The task in this entry is to find, among 11 crystals that contain niobium, one whose formation energy is -1.464 eV/atom within 0.070 eV/atom. Each candidate is calculated separately with PBE in Quantum ESPRESSO.

The following table collects the mean nearest-neighbour distances of the candidates, taken from earlier calculations.

```json
[
  {"candidate": "Nb4CN3", "structure": "Pm", "mean nearest-neighbour distance (Å)": 2.061},
  {"candidate": "Ta3Nb3Sb2", "structure": "R32", "mean nearest-neighbour distance (Å)": 2.724},
  {"candidate": "Ca2NbAlO6", "structure": "P4/mmm", "mean nearest-neighbour distance (Å)": 2.054},
  {"candidate": "K2NbVO6", "structure": "Fm-3m", "mean nearest-neighbour distance (Å)": 2.094},
  {"candidate": "Hf3NbN4", "structure": "Pm-3m", "mean nearest-neighbour distance (Å)": 2.257},
  {"candidate": "NbFeB", "structure": "P-62m", "mean nearest-neighbour distance (Å)": 2.273},
  {"candidate": "Li2NbCo3O8", "structure": "R-3m", "mean nearest-neighbour distance (Å)": 1.929},
  {"candidate": "NbAlPb2O6", "structure": "P4/mmm", "mean nearest-neighbour distance (Å)": 2.108},
  {"candidate": "Ta3Nb2VN6", "structure": "P31m", "mean nearest-neighbour distance (Å)": 2.048},
  {"candidate": "Ti3Nb2N5", "structure": "R-3m", "mean nearest-neighbour distance (Å)": 2.148},
  {"candidate": "NbSbO5", "structure": "Cc", "mean nearest-neighbour distance (Å)": 1.926}
]
```

For crystals that contain niobium, earlier results show that a higher formation energy mostly comes with a larger mean nearest-neighbour distance. This guides my choice among the candidates.

The first candidate is K2NbVO6, and its formation energy comes out as -2.301 eV/atom. That is too low, so I turn to a crystal with a larger mean nearest-neighbour distance: NbFeB, whose mean nearest-neighbour distance is 2.273 Å. It gives -0.563 eV/atom. A straight line through the last two results puts the target at a mean nearest-neighbour distance of about 2.180 Å. Of the candidates left, Ti3Nb2N5 comes nearest with 2.148 Å, and it gives -1.445 eV/atom. This is the crystal I was looking for.